# Identifying a crystal with a chosen effective electron mass among crystals of space group R-3m

Using PBE in SIESTA 5.4.2, we calculate the effective electron mass of 8 crystals of space group R-3m in sequence until one reaches 0.288 mₑ within 0.030 mₑ. The table lists the band gap for every candidate, taken from previous calculations.

```
candidate,band gap (eV)
Na3Ag2Cl5,2.851
AlBN2,2.461
MnCdS2,0.384
NaLiSb2F12,4.063
Sr2BN2Cl,2.494
Ca2SbF,0.917
Zn2Al3InO8,2.654
Zr3Hf2O10,3.322
```

Among crystals of space group R-3m, previous calculations indicate that those with a larger band gap tend to have a larger effective electron mass. The search uses this trend.

We start with Ca2SbF, which gives 0.328 mₑ.

This is too high, so a crystal with a smaller band gap follows: MnCdS2, with 0.384 eV. It gives 0.302 mₑ.

The search concludes with this crystal, which matches the target.